### A prescribed band gap for GeBi2Te4 (single layer) and the biaxial strain in its plane required to reach it

It is asked at which biaxial strain in its plane the band gap of GeBi2Te4 (single layer) reaches 0.431 eV, within 0.007 eV. The question is answered by calculations with PBEsol in GPAW 26.7.0. The settings open to calculation are restricted to -0.5, 0, +0.5 and +1 %.

A value of 0.386 eV results from the first run, at 0 %. The result lies below the target, and one run does not indicate the direction of change. A second run is therefore made at +0.5 %, giving 0.337 eV. A straight line drawn through the last two points meets the target at about −0.46 %. The next run is carried out at the nearest available setting, −0.5 %, with the result 0.433 eV. Since this falls within the tolerance, the search is complete, three runs having been made.